## The electron affinity of films with (110) faces that contain fluorine and the search for a match

Calculations with PBEsol, run in VASP, are used here to find which of 13 films with (110) faces that contain fluorine has an electron affinity of 3.76 eV, within a tolerance of 0.10 eV, testing one candidate at a time. For each of the candidates, the band gap is known from previous calculations:

| candidate | crystal structure | film | band gap (eV) |
|---|---|---|---|
| HfNF(110) | half-Heusler | 5.4 Å | 2.7 |
| LiAlF4(110) | – | 9 Å, F at the surface | 6.6 |
| NaF(110) | rock salt | 16.4 Å | 5.0 |
| Cs2PtBr4F2(110) | – | 8 Å, F at the surface | 1.6 |
| CsKSiF6(110) | F-43m | 9.1 Å | 6.6 |
| Cs2NaFeF6(110) | Fm-3m | 12.3 Å | 0.9 |
| Sn2IF3(110) | Cmcm | 12.2 Å | 2.6 |
| LaVN2F2(110) | Imma | 5.3 Å | 1.7 |
| MgF2(110) | rutile | 16.4 Å | 5.9 |
| MgZnHF3(110) | Cmcm | 4.5 Å | 5.9 |
| KF(110) | – | 11 Å, K at the surface | 4.8 |
| Cs2PtF6(110) | Fm-3m | 9.5 Å | 2.4 |
| Rb2NiF6(110) | Fm-3m | 8.9 Å | 1.4 |

In earlier results for films with (110) faces that contain fluorine, the band gap and the electron affinity have mostly moved in opposite directions, so that a larger band gap meant a smaller electron affinity. The search follows this trend.

For MgZnHF3(110), tried first, the electron affinity is 2.13 eV. The result is below the target. Turning to a crystal with a smaller band gap, we pick HfNF(110) (2.7 eV) and get 2.28 eV. Since the value falls short, the search moves to Cs2NaFeF6(110), whose band gap of 0.9 eV is smaller. It gives 4.91 eV. A straight line through the last two results puts the target at a band gap of about 1.7 eV. Of the candidates left, LaVN2F2(110) comes nearest (1.7 eV), and it gives 3.76 eV. This result is within the tolerance, and so this crystal is the answer to the search.